### Finding the volume per atom that gives Ir (diamond) the pressure we want

We want to find the volume per atom at which Ir (diamond) has a pressure of -1 GPa, give or take 4 GPa. To get there, we run revPBE in VASP 6.6.1. Keep in mind that the choices are 20.096, 20.97, 23.592 and 24.465 Å³. We can't do a run at any other setting.

We start at 20.096 Å³ and get 17 GPa. We know that a smaller volume means a higher pressure. With the current value too high, the sensible next step is 23.592 Å³, and that gives -11 GPa. With the target between the runs at 20.096 Å³ and 23.592 Å³, 20.97 Å³ is the natural next step. It gives 7 GPa. The target of -1 GPa lies between the results for 20.97 Å³ and 23.592 Å³, which are neighbouring settings, but neither one is within the tolerance. The closer of the two is 20.97 Å³, at 7 GPa. A straight line between the two results would hit the target at about 22.14 Å³.